We looked for a crystal among 12 crystals of space group R-3m whose Debye temperature is 419 K, with a tolerance of 10 K. Each candidate was calculated in turn with SevenNet-0 in SevenNet. The table below lists the volume per atom of each candidate, taken from earlier calculations.

```
candidate  volume per atom (Å³)
FeRu                      12.16
Eu2SeO                    22.32
Co5Cu3                    11.39
K2Al2SO3                  20.09
CrMoN2                     9.35
Y3GaN4                    13.54
SrPbF4                    17.33
Zr4C3O                    12.93
HfSnS4                    21.14
CsNaF2                    20.15
Zr2SeN                    16.30
Mg2Ni3N                   11.44
```

To pick candidates, we used a trend from earlier results for crystals of space group R-3m. There, a larger volume per atom mostly comes with a lower Debye temperature.

The first candidate is Co5Cu3, and its Debye temperature comes out as 357 K.

This is lower than we want, so we went to CrMoN2, whose volume per atom of 9.35 Å³ is smaller. We get 422 K.

So this is the crystal we were looking for.